We ask which of 8 crystals of space group Cmc2_1 has a Debye temperature of 226.5 K, within 20.0 K. The Debye temperature is calculated with GFN1-xTB in tblite 0.8.0, one candidate at a time.

The volume per atom of every candidate is already known from earlier calculations and is collected below.

| candidate | volume per atom (Å³) |
|---|---|
| B3As2N | 10.4 |
| SiGe3Sn2 | 26.1 |
| B3PN2 | 7.7 |
| Si2Ge3Sn | 24.4 |
| Si5Sn | 24.8 |
| B3AsP2 | 12.3 |
| Al3As2P | 21.5 |
| In3AsP2 | 27.0 |

For crystals of space group Cmc2_1, earlier results indicate that the Debye temperature is mostly lower where the volume per atom is larger. This relation helps in choosing which candidate to try. The first candidate is Al3As2P, and its Debye temperature comes out as 366.7 K. Being above the target, this result leads us to Si2Ge3Sn, which has a larger volume per atom of 24.4 Å³. The calculation returns 314.9 K. As the value is too high, the next candidate should have a larger volume per atom. For In3AsP2, with 27.0 Å³, the calculation gives 230.7 K. Since this result falls within the tolerance, this is the crystal that was sought, found after three runs.